### Screening single layers by ionisation energy

This memo tracks a search through 11 single layers for an ionisation energy of 8.19 eV, within 0.07 eV. Each candidate is run separately with PBE in GPAW.

We already have the band gap of every candidate from earlier calculations. The table sums it up.

| candidate | band gap (eV) |
|---|---|
| GeSn2S6 | 1.287 |
| TiCdBr3Cl3 | 1.705 |
| ZrHf2SeS5 | 1.012 |
| InCl3 | 3.792 |
| PtO2 | 1.660 |
| BAs | 0.760 |
| TiSn3SeS7 | 0.533 |
| Zr3Se4S2 | 0.632 |
| Zr4TeSe3S4 | 0.409 |
| In2S3 | 1.112 |
| ZnSnBr6 | 1.989 |

For single layers, earlier results point to a trend: the band gap and the ionisation energy mostly rise together. So a larger band gap suggests a higher ionisation energy, and we pick accordingly.

First up is Zr4TeSe3S4, with an ionisation energy of 5.48 eV. That is too low, so we move to a crystal with a larger band gap: InCl3, at 3.792 eV. It gives 8.20 eV. So this is the one, and the search ends here.